Finding the strain along [001] under uniaxial stress that gives SiGe2 (Pmn2_1) a chosen volume per atom

For SiGe2 (Pmn2_1), we search for the strain along [001] under uniaxial stress at which the volume per atom equals 22.117 Å³ within 0.020 Å³. All runs use MACE-MPA-0 in MACE. Only -4.5, -3, -1.5 and 0 % are available as settings for the runs.

A first run at 0 % returns 22.226 Å³. The current result is too high. We use the fact that stretching a crystal usually gives it more volume and choose -3 % as the next setting. This run gives 21.989 Å³. A straight line through the last two runs reaches the target at about -1.4 %. The nearest available setting, -1.5 %, gives 22.107 Å³. We accept this result, since it falls within the tolerance around the target 22.117 Å³. The search ends after three runs.